# The volume per atom of TiNb2Mo5 (Cm) as a function of biaxial strain in the (001) plane, with a search for a target value

Here I determine, with PBE calculations in VASP 6.6.1, the biaxial strain in the (001) plane at which TiNb2Mo5 (Cm) has a volume per atom of 16.15 Å³ within 0.02 Å³. Only the settings -2.4, -1.6, -0.8 and 0 % can be calculated here.

The first run, at 0 %, gives 16.30 Å³. Because stretching a crystal usually gives it more volume and the current value is too high, the next setting to try is -1.6 %. It gives 16.03 Å³. A linear estimate gives about -0.89 %. The nearest setting to that is -0.8 %, where the result is 16.16 Å³. The run at -0.8 % gives 16.16 Å³ and meets the target of 16.15 Å³, after three runs in all.